### Target mean nearest-neighbour distance of AlInCO (P3m1): scan in biaxial strain in the (0001) plane

Calculations with UPET at the PET-OMAD-S level are used to find the biaxial strain in the (0001) plane at which AlInCO (P3m1) has a mean nearest-neighbour distance of 1.9831 Å ± 0.0008 Å. Calculations are available only at -2.4, -1.2, 0, +1.2 and +2.4 %.

The first run, at +1.2 %, gives 1.9913 Å. The current value is too high. Since stretching a crystal usually moves its atoms apart, the next setting is -1.2 %, which gives 1.9833 Å. This value meets the target within the tolerance, and the search is finished after two runs.